I want the strain along [1-100] under uniaxial stress at which the volume per atom of Ti6AlSiC4 (P-6m2) reaches 12.515 Å³, within 0.010 Å³. I calculate it with PET-OMat-S in UPET. Runs are possible at -1, 0, +1 and +2 % only.

Starting point 0 %. Result: 12.443 Å³. So far the result is too low. I know that stretching a crystal usually gives it more volume. That points to +2 %, and there I got 12.589 Å³. A straight line through the last two runs reaches the target at about +1.0 %. The nearest setting available is +1 %, which gives 12.515 Å³. That is within the tolerance, so I stop here.